Target: a density of 6.35 g/cm³ (within 0.02 g/cm³) for YAs (rock salt). The share of Y replaced by La is varied and each setting is calculated with LDA in CP2K. The answer is limited to the computed settings, which are 0, 25, 75 and 100 %.

First run: 0 %, giving 5.91 g/cm³. Because the first run, at the end of the range, gave too low a value, all remaining candidates lie on one side. The next is 25 %, with a result of 6.00 g/cm³.

The change was in the right direction but too small. A run further on, at 75 %, gives 6.22 g/cm³. Since the last step fell short in the right direction, the search moves on to 100 %. The result is 6.34 g/cm³. The result meets the target of 6.35 g/cm³ within the tolerance. The search is complete.